Search for the biaxial strain in the (100) plane that brings the density of states near the Fermi level of Ga2Fe6C (P4/mmm) to 0.779 states/eV per atom, within 0.006 states/eV per atom. The values are calculated with PBEsol in VASP 6.6.1. The calculations can be done at -3.6, -2.4, -1.2 and 0 % and at no other setting.

The first run is at 0 %. It gives 0.743 states/eV per atom. A value that is too low at an end setting leaves one direction open. The search takes that direction. -1.2 % gives 0.766 states/eV per atom. By a linear estimate the target lies near -1.9 %. The nearest setting available is -2.4 %. Result: 0.798 states/eV per atom. The search ends without a match. The target 0.779 states/eV per atom falls between the results for -2.4 % and -1.2 %, two neighbouring settings. Neither lies within the tolerance. -1.2 % comes closest, at 0.766 states/eV per atom. Linear interpolation puts the target near -1.7 %.